The aim is a crystal among 14 crystals that contain antimony whose effective hole mass is 0.272 mₑ, within 0.008 mₑ. The effective hole mass is obtained with LDA in CP2K 2026.2 for one candidate after another.

The table lists the band gap of each candidate from earlier calculations.

| candidate | structure | band gap (eV) |
|---|---|---|
| Al3SbAsP | P3m1 | 0.5 |
| B4SbAsP2 | Pmm2 | 0.7 |
| Al2InSb2As | Cm | 0.7 |
| SbAsI6 | R3 | 1.8 |
| GaAlSb2 | Pmn2_1 | 0.5 |
| YAl2Ga2InSb6 | Cm | 0.4 |
| Al2GaInSb4 | Pmm2 | 0.5 |
| Al2GaIn2Sb5 | Imm2 | 0.4 |
| Al5Sb4As | R3m | 0.5 |
| Al4Bi2SbAs | P-42m | 0.6 |
| Al4SbAs3 | Amm2 | 0.9 |
| AlIn2SbP2 | I-4m2 | 0.4 |
| Al2Ga4SbAs2P3 | Cm | 0.7 |
| CsRbAgSbCl6 | F-43m | 0.9 |

Earlier results for crystals that contain antimony show that those with a larger band gap mostly have a larger effective hole mass. This trend guided the choice of candidates. A first calculation for GaAlSb2 yields 0.137 mₑ. This is too low, so a crystal with a larger band gap is next: B4SbAsP2, at 0.7 eV. It gives 0.273 mₑ. The crystal matches the target of 0.272 mₑ. The search ends after two runs.